Here, 11 crystals of space group P4/mmm that contain carbon are candidates for a c-axis product of resistivity and mean free path of 7.1 ×10⁻¹⁶ Ω m², with a tolerance of 0.1 ×10⁻¹⁶ Ω m². Their c-axis products of resistivity and mean free path are calculated singly with PBEsol, run in Quantum ESPRESSO, until one fits.

Previous calculations have established the Fermi velocity of all the candidates, which are summarised in the table below.

```
candidate	mean Fermi velocity (×10⁵ m/s)
ZrHfCN	8.6
HfNbCN	8.0
HfNbC2	7.1
TiTaC2	7.0
HfTaC2	8.0
Zr2CN	8.0
ZrTaC2	7.5
HfTaCN	9.1
TaNbC2	8.7
TiNbC2	6.4
HfTiC2	5.3
```

For crystals of space group P4/mmm that contain carbon, earlier work suggests a general tendency: where the Fermi velocity is higher, the c-axis product of resistivity and mean free path is mostly smaller. The search makes use of this.

The first calculation, for HfTaC2, yields 9.0 ×10⁻¹⁶ Ω m². Too high, then. Moving to a higher Fermi velocity leads to ZrHfCN (8.6 ×10⁵ m/s), for which the calculation returns 10.5 ×10⁻¹⁶ Ω m². Despite its Fermi velocity, ZrHfCN leaves the value further from the target than before. The guide is imperfect, and the search goes on from here. Since the value is too high, the next candidate should have a higher Fermi velocity. HfTaCN, with 9.1 ×10⁵ m/s, gives 6.9 ×10⁻¹⁶ Ω m². Linear estimation gives a Fermi velocity of about 9.1 ×10⁵ m/s for the target. Among the candidates left, TaNbC2 lies nearest at 8.7 ×10⁵ m/s, and its result is 7.1 ×10⁻¹⁶ Ω m². This crystal fulfils the requirement, and no further candidates need to be examined.